# Screening crystals of space group Imm2 that contain oxygen by band gap

The task: find, among 9 crystals of space group Imm2 that contain oxygen, a crystal whose band gap equals 0.969 eV to within 0.100 eV. revTPSS calculations in VASP handle one candidate at a time. The structures come from a prior relaxation with r2SCAN. The candidates and their known mean atomic masses:

\begin{tabular}{lr}
\hline
candidate & mean atomic mass (u) \\
\hline
Cd2SiH2O5 & 33.5 \\
NaLaZr2O6 & 44.0 \\
Zn2SiH2O5 & 24.1 \\
Al4Ag3AuO8 & 47.3 \\
Al4AgAu3O8 & 58.4 \\
NaNO2 & 17.2 \\
Mg2SiH2O5 & 15.9 \\
Hg2SiH2O5 & 51.1 \\
Mg2Zn3O5 & 32.5 \\
\hline
\end{tabular}

For crystals of space group Imm2 that contain oxygen, earlier results link a higher mean atomic mass mostly to a smaller band gap. We pick candidates with this in mind.

First we compute Al4AgAu3O8 and find a band gap of 0.709 eV. That is too low, so we take a crystal with a lower mean atomic mass: Hg2SiH2O5, with 51.1 u. It gives 0.990 eV. That matches the target 0.969 eV within the tolerance, and the search stops at this crystal after two runs.